Which of 17 films that contain tantalum has a density of states near the Fermi level of 0.71 states/eV per atom, within 0.03 states/eV per atom, is determined by calculating the density of states near the Fermi level of one candidate at a time with LDA in VASP. Earlier calculations give the following values of mean nearest-neighbour distance for the candidates.

```
candidate        crystal structure                    film  mean nearest-neighbour distance (Å)
TaNbAsP(100)                  Imm2                   6.7 Å                                2.462
Ta2NbCN2(010)                 Amm2                  13.7 Å                                2.053
Ta2VCN2(010)                  Amm2                  13.4 Å                                1.957
TaMo4(110)                    I4/m                   5.0 Å                                2.529
TaAl2Ni(100)                 I-4m2                   9.4 Å                                2.533
TaC(110)               zinc blende                  10.1 Å                                2.028
TaWSi(010)                       –  9 Å, Ta at the surface                                2.525
TaW5(100)                     P2/m                   8.2 Å                                2.580
Ti2TaSi6(100)                    –  7 Å, Ta at the surface                                2.452
Ta3Nb2N5(11-20)                  –  7 Å, Nb at the surface                                2.123
TaN(11-20)                       –  7 Å, Ta at the surface                                2.121
Ta2Ni(101)                  I4/mcm                   9.4 Å                                2.494
TiTaW2(010)                   Cmm2                   4.5 Å                                2.604
TiTaNbMo3(010)                Cmm2                   6.8 Å                                2.675
TaWN2(11-20)                  P3m1                   7.5 Å                                1.986
TiTaSi4(110)                  F222                   4.1 Å                                2.490
TiTaAl4(010)                  Amm2                   7.7 Å                                2.710
```

Earlier results show that for films that contain tantalum the density of states near the Fermi level is mostly higher when the mean nearest-neighbour distance is larger. The choice of candidates follows this trend.

1. Starting with Ta2Ni(101), the calculated density of states near the Fermi level is 1.06 states/eV per atom.
2. The result is too high. The next candidate therefore has a smaller mean nearest-neighbour distance: Ta3Nb2N5(11-20), at 2.123 Å, which gives 0.53 states/eV per atom.
3. Since the value falls short of the target, the search moves to a larger mean nearest-neighbour distance and takes Ti2TaSi6(100) (2.452 Å). Its result is 0.64 states/eV per atom.
4. With the value too low, the next choice is TiTaSi4(110), whose mean nearest-neighbour distance of 2.490 Å is larger. The calculation gives 0.68 states/eV per atom.

This lies within the tolerance, which identifies this crystal as the one sought.